The question is which of these 15 crystals of space group R-3m has a density of 9.7 g/cm³, within 0.2 g/cm³. The density is calculated with r2SCAN+rVV10 in VASP, one candidate at a time. The mean atomic mass is already known for every candidate and is listed below.

<table>
<tr><th>candidate</th><th>mean atomic mass (u)</th></tr>
<tr><td>TiTaO4</td><td>48.80</td></tr>
<tr><td>La2GeI2</td><td>120.85</td></tr>
<tr><td>CuS2</td><td>42.56</td></tr>
<tr><td>Li3Ni3RuO8</td><td>28.40</td></tr>
<tr><td>Zr3C2</td><td>59.54</td></tr>
<tr><td>P4Te3</td><td>72.39</td></tr>
<tr><td>NaCuCl2</td><td>39.36</td></tr>
<tr><td>Sb2Se3</td><td>96.09</td></tr>
<tr><td>Mo2N</td><td>68.64</td></tr>
<tr><td>SrCa2P2O8</td><td>27.52</td></tr>
<tr><td>LiCu3O2</td><td>38.26</td></tr>
<tr><td>NbAg</td><td>100.39</td></tr>
<tr><td>Ti4WC5</td><td>43.54</td></tr>
<tr><td>TaS2</td><td>81.69</td></tr>
<tr><td>HfGeN2</td><td>69.78</td></tr>
</table>

In earlier results for crystals of space group R-3m, the mean atomic mass and the density mostly rise together. A higher mean atomic mass therefore points to a higher density, and that guides the choice. The first candidate is Li3Ni3RuO8, with a density of 5.1 g/cm³. The last result lies below the target. Going to a higher mean atomic mass, the choice is NbAg with 100.39 u, giving 9.6 g/cm³. That is within the tolerance, so this crystal is the one being looked for.